Searching over the biaxial strain in the (0001) plane for a wanted mean nearest-neighbour distance of HfWSiC (R3m)

At which biaxial strain in the (0001) plane does the mean nearest-neighbour distance of HfWSiC (R3m) reach 2.2945 Å, within 0.0010 Å? We answer this with calculations using PET-MAD-S 1.6 in UPET. The runs are limited to -1.6, -0.8, 0, +0.8 and +1.6 %.

The first setting tried is -0.8 %. It yields 2.2839 Å.
The result so far is too low. We know that stretching a crystal usually moves its atoms apart. So the next run uses 0 %. It gives 2.2890 Å.
Draw a straight line through the last two results. It meets the target near +0.86 %. The closest setting we can use is +0.8 %, which gives 2.2942 Å.
This value is close enough to the target. No further runs are needed.

Every run from this section appears in the following table. The rows follow the order of the runs.

```
strain (%),mean nearest-neighbour distance (Å)
-0.8,2.2839
0,2.2890
0.8,2.2942
```